Finding the biaxial strain in the (001) plane that gives MgO (rock salt) a chosen volume per atom

In this search, the setting that changes is the biaxial strain in the (001) plane, and the goal is a volume per atom of 9.29 Å³ for MgO (rock salt), within 0.01 Å³. All runs use PBEsol in VASP. It helps to keep in mind that the calculations cover just -1.5, -1, -0.5 and 0 %, and nothing beyond these settings.

The search opens at 0 %, with a result of 9.33 Å³.

The value so far is too high. Since stretching a crystal usually gives it more volume, the next setting to try is -0.5 %, on the side this points to. It gives 9.26 Å³.

The target of 9.29 Å³ falls in the gap between two neighbouring settings, -0.5 % and 0 %. Both results stay outside the tolerance, so no setting qualifies. The best available is -0.5 %, giving 9.26 Å³, while a straight-line estimate between the two points to about -0.29 %.